Screening oxygen vacancies by defect formation energy

The question was which of 10 oxygen vacancies reaches a defect formation energy of 6.93 eV within 0.10 eV, and we answered it by calculating one candidate at a time with r2SCAN in the unnamed code. For each candidate the maximum shift of a host atom is already known from earlier calculations:

| candidate | crystal structure | defect | max. shift of a host atom (Å) |
|---|---|---|---|
| LiTaO3 | R3c | O vacancy, cell of 39 atoms | 0.11 |
| Al2CuAuO4 | P-6m2 | O vacancy (next to 3 Al and 1 Cu), cell of 31 atoms | 0.34 |
| Al2Ga2GeO8 | C2/m | O vacancy (next to 2 Al and 1 Ge), cell of 38 atoms | 0.22 |
| ZnRh2O4 | spinel | O vacancy, cell of 55 atoms | 0.22 |
| Si3GeO8 | C2 | O vacancy (site 3 of 4), cell of 23 atoms | 0.83 |
| TiIrO4 | Cmmm | O vacancy (next to 2 Ir and 1 Ti), cell of 23 atoms | 0.10 |
| Ba3Zr2O7 | I4/mmm | O vacancy (site 3 of 3), cell of 23 atoms | 0.10 |
| Ba3Ti2TaO9 | P-3m1 | O vacancy (next to 1 Ta and 1 Ti), cell of 29 atoms | 0.11 |
| Si2GeSnO8 | P1 | O vacancy (site 2 of 8), cell of 23 atoms | 0.45 |
| LaYO3 | R32 | O vacancy (site 1 of 2), cell of 39 atoms | 0.06 |

Among oxygen vacancies, a larger maximum shift of a host atom has mostly gone with a lower defect formation energy in earlier results, and this guides which candidate to try. For the O vacancy in Ba3Zr2O7, the first candidate, the defect formation energy is 6.54 eV. This is too low, so we turned to a crystal with a smaller maximum shift of a host atom: the O vacancy in LaYO3, whose maximum shift of a host atom is 0.06 Å, gives 7.02 eV. This is within the tolerance, so the crystal sought has been found after two runs.